At which share of Os replaced by Co does the lattice parameter a of AlOs (CsCl type) reach 2.876 Å, within 0.008 Å? We answer this with PET-OMAD-S calculations in UPET. The calculations can be run at 0, 25, 50, 75 and 100 % and at no other settings.

We start at 100 % and obtain 2.822 Å. Since the first run already sat at the end of the range and fell short of the target, only settings on one side are left. Next is 50 %: 2.922 Å. A straight line through the two latest runs hits the target near 73 %, so the next run is at 75 %. It gives 2.876 Å. That is close enough to the target of 2.876 Å, and no further runs are needed.